The mean nearest-neighbour distance of crystals that contain palladium and the choice of a crystal

The question is which of 9 crystals that contain palladium has a mean nearest-neighbour distance of 2.6321 Å, within 0.0090 Å. The mean nearest-neighbour distance is calculated with EAM in LAMMPS 22 Jul 2025, one candidate at a time. The mean atomic mass of each candidate is already known and is listed below.

```
candidate    structure  mean atomic mass (u)
Co2Ni2Cu3Pd       Pmm2                    67
AgAuPd2           C2/m                   129
CuPd3             Cmmm                    96
FeCoNiPd          Pmm2                    70
Pd2Pt7           P-31m                   175
PdPt2           I4/mmm                   166
Pd2Pt             Immm                   136
CoPdPt            Imm2                   120
NiPd3             C2/c                    94
```

Earlier results for crystals that contain palladium show that those with a higher mean atomic mass mostly have a larger mean nearest-neighbour distance. The choice of candidate follows this rule. First, PdPt2 is calculated, giving 2.7421 Å. Since the result is too high, CoPdPt is taken next, with its lower mean atomic mass of 120 u. It gives 2.6374 Å. The crystal sought is thus found, its value meeting the target of 2.6321 Å within the tolerance.